For Cd (hcp), we are looking for the pressure that gives a Fermi velocity of 12.170 ×10⁵ m/s within 0.040 ×10⁵ m/s. Each run is a PBEsol calculation in Elk. The available settings are 0, 1, 2, 3 and 4 GPa, and nothing in between can be run.

At 0 GPa, the starting point, the result is 11.805 ×10⁵ m/s. A value that is too low from the very end of the range narrows things down to one side. Our next run therefore used 1 GPa, and it returned 11.971 ×10⁵ m/s. Drawing a straight line through the last two results puts the target near 2.2 GPa. We ran the closest available setting, 2 GPa, and got 12.149 ×10⁵ m/s. That is within the tolerance, so the search ends here after three runs.